# Search among crystals that contain copper for a target maximum zone-centre phonon frequency without LO shift

Which of 11 crystals that contain copper has a maximum zone-centre phonon frequency without LO shift of 420.5 cm⁻¹ within 20.0 cm⁻¹? Candidates are calculated one after the other with PBEsol in VASP 6.6.1. Values of mean nearest-neighbour distance for each candidate, from earlier calculations, are listed below.

```
candidate,structure,mean nearest-neighbour distance (Å)
Ti3Cu2Mo,P4/mmm,2.64
ScGaCu2O4,C2/m,1.88
CoCuSn2,P-3m1,2.55
Al2CoCu,P2/m,2.51
GaCuW2O8,P2,1.89
HfZnCu2,Heusler,2.64
CuAg5Sn2,Pmm2,2.87
Ti2AlCu,P4mm,2.65
InCuAuSn,P3m1,2.66
Na2CuBr3,P-3m1,2.80
Cu2Ru,CdI2 type,2.54
```

The selection uses a trend from earlier results for crystals that contain copper: where the mean nearest-neighbour distance is larger, the maximum zone-centre phonon frequency without LO shift is mostly lower. First run: HfZnCu2, with a maximum zone-centre phonon frequency without LO shift of 195.8 cm⁻¹. The result falls short of the target. The next candidate has a smaller mean nearest-neighbour distance: Al2CoCu (2.51 Å), which gives 420.4 cm⁻¹. The result matches the target, which identifies this crystal as the one sought and ends the search.